Here we search among crystals. There are 15 films with (001) faces to choose from. We want an ionisation energy of 7.49 eV (within 0.10 eV). Each calculation uses VASP with PBEsol and covers one candidate. Each candidate's band gap is known from earlier calculations. The table lists them.

```
candidate     crystal structure    film  band gap (eV)
MgTiO3(001)                C2/m  12.7 Å            2.9
GeTe(001)             rock salt   4.3 Å            0.3
SrF2(001)                  Pnma   3.7 Å            7.0
PtI2(001)                P2_1/c  10.0 Å            0.5
MgSn2O5(001)               Cmcm  10.2 Å            1.0
K3SbS4(001)               I-43m   7.7 Å            2.3
NaCl(001)             rock salt  14.0 Å            5.0
MgSe(001)             rock salt  10.9 Å            2.0
MgTa2O6(001)           P4_2/mnm  18.4 Å            2.6
Li2HIO(001)                Pnma  13.0 Å            3.9
KTcO4(001)               I4_1/a   9.4 Å            3.4
BaI2(001)                  Pnma   5.3 Å            4.1
BiVO4(001)               I4_1/a  11.6 Å            2.1
KHgS(001)                  C2/m  21.3 Å            1.0
CaO(001)              rock salt   9.6 Å            3.0
```

We can use a trend seen in films with (001) faces. Those with a larger band gap mostly have a higher ionisation energy. We start with BiVO4(001). The result is 7.20 eV. With the result below the target, the search moved to MgTa2O6(001), whose band gap is larger at 2.6 eV, and obtained 7.48 eV. This crystal is the one we were looking for.